Calculations with PBE in VASP 6.6.1 were made to find at which strain along [0001] under uniaxial stress the minimum direct gap of CdSiCS (P3m1) would come to 1.01 eV, with a tolerance of 0.02 eV. Only the settings -1.5, -1, -0.5 and 0 % were open to calculation.

A first run was made at 0 %. It gave 0.66 eV. The opening run sat at the limit of the available settings and fell short of the target. With every remaining setting lying on one side, -1 % followed and gave 0.89 eV. A straight line through the two most recent runs met the target at roughly -1.52 %. Since -1.5 % was the nearest available setting, it was taken next. It gave 1.00 eV. Since the value was within the tolerance, the search concluded, having required three runs in all.